Target: a volume per atom of 28.24 Å³, within 0.02 Å³, for ZnTe (wurtzite). Setting varied: strain along [0001] under uniaxial stress. Method: r2SCAN in VASP 6.6.1. The accessible settings are limited to -3, -2, -1 and 0 %.

A first calculation at −3 % returns 28.09 Å³.

So far the result is too low. Because stretching a crystal usually gives it more volume, the search moves to −2 %. The result there is 28.24 Å³.

The result lies close enough to 28.24 Å³, within the tolerance, and the search is complete.